Using UPET with PET-MAD-S 1.6, we locate the biaxial strain in the (010) plane at which LiGaMo2O8 (P-1) reaches a volume per atom of 12.383 Å³ to within 0.030 Å³. The available settings are limited to -3.6, -2.4, -1.2 and 0 %.

Our starting point is 0 %, with a result of 12.952 Å³. We know that stretching a crystal usually gives it more volume. As the present value is too high, the search continues with -2.4 % and obtains 12.580 Å³. The last two runs define a straight line that meets the target at about -3.7 %. We therefore calculate at -3.6 %, the nearest option, which gives 12.399 Å³. This satisfies the tolerance, and the search concludes.